# Finding the strain along a shortest lattice vector under uniaxial stress that gives GeSe (single layer) a chosen ionisation energy

The aim is to find the strain along a shortest lattice vector under uniaxial stress at which GeSe (single layer) has an ionisation energy of 4.463 eV, within 0.009 eV. The runs were made with PBEsol in Quantum ESPRESSO. Runs are possible at 0, +0.8, +1.6 and +2.4 %, and not at any setting in between.

The first run, at 0 %, gives 4.304 eV. The first run used a setting at one end of the available range, and its result was too low. Only settings on one side of it remain, so the next run uses +1.6 %, which gives 4.434 eV. The result approached the target but fell short, so the search continues at +2.4 %, which gives 4.478 eV. Neither of the adjacent settings +1.6 % and +2.4 % gives a result within the tolerance, although the target of 4.463 eV lies between them. The nearer one is +2.4 %, with 4.478 eV. If the result varied linearly between them, the target would be reached at about +2.13 %.